Finding the pressure at which RbLuAsI (R3m) reaches the wanted mean nearest-neighbour distance

I wanted to find the pressure at which RbLuAsI (R3m) has a mean nearest-neighbour distance of 2.9340 Å (tolerance 0.0040 Å), so I ran the unnamed code with PBEsol at several settings. Any run I do has to be at one of 0, 1, 2 and 4 GPa, as no other settings are possible.

The first calculation was at 0 GPa. It came out at 3.0168 Å.

The last result was too high, and since pressure usually brings the atoms closer together, 2 GPa was the sensible next setting. That run gave 2.9699 Å.

A linear estimate from the two latest runs gives about 3.5 GPa. The nearest available setting is 4 GPa, and there the result was 2.9317 Å.

This is close enough to 2.9340 Å, and the search ended with that run.